Among 10 crystals that contain cobalt, a crystal with a formation energy of -0.48 eV/atom is sought, within a tolerance of 0.02 eV/atom. Each candidate is calculated in turn, with PBE in VASP 6.6.1. The candidates and their mean nearest-neighbour distance, as obtained in earlier calculations, are as follows.

```
candidate           mean nearest-neighbour distance (Å)
Co5Pd3 (P-6m2)                                    2.524
Co3Ni3Ru2 (P4mm)                                  2.532
Co2Cu3O5 (R-3m)                                   2.093
Lu2Zn4CoPb4 (Pmm2)                                2.868
CoIrRu2 (I4/mmm)                                  2.632
Co2PtSi6 (Immm)                                   2.345
CoNiSeS (P-6m2)                                   2.390
FeCo (R-3m)                                       2.512
Co3PdSi4 (Pm)                                     2.295
TiCo2 (P6_3/mmc)                                  2.461
```

Earlier results for crystals that contain cobalt show that those with a larger mean nearest-neighbour distance mostly have a higher formation energy. This trend guides the choice of candidates here. First, Co3PdSi4 was calculated, giving -0.52 eV/atom. The result falls short of the target. The next candidate is therefore Co2PtSi6, whose mean nearest-neighbour distance is larger at 2.345 Å. Its result was -0.47 eV/atom. This identifies the crystal in question, and no further candidates were examined.